Finding the biaxial strain in the (0001) plane that gives Sc3Al2N5 (R-3m) a chosen volume per atom

The question is which biaxial strain in the (0001) plane brings the volume per atom of Sc3Al2N5 (R-3m) to 9.54 Å³, within 0.04 Å³. Calculations with PBEsol in Quantum ESPRESSO answer it. The set of possible settings is limited to -4.5, -3, -1.5 and 0 %.

First setting: 0 %. Result: 10.02 Å³.

So far the result is too high. Since stretching a crystal usually gives it more volume, the next setting is -3 %. It gave 9.54 Å³.

The result lies within the tolerance. No further runs are needed.